Finding the biaxial strain in the (0001) plane that gives Li2NbBiO6 (R-3) its wanted mean nearest-neighbour distance

Which biaxial strain in the (0001) plane gives Li2NbBiO6 (R-3) a mean nearest-neighbour distance of 1.999 Å, within 0.001 Å, is the question here, and calculations with PBE in VASP settle it. Only the settings 0, +0.75, +1.5 and +2.25 % enter the calculations, so the answer must come from among them.

The first run, at 0 %, gives 1.988 Å.

The current result is too low, and stretching a crystal usually moves its atoms apart. The next run therefore uses +0.75 % and yields 1.999 Å.

With this result inside the tolerance, the search concludes.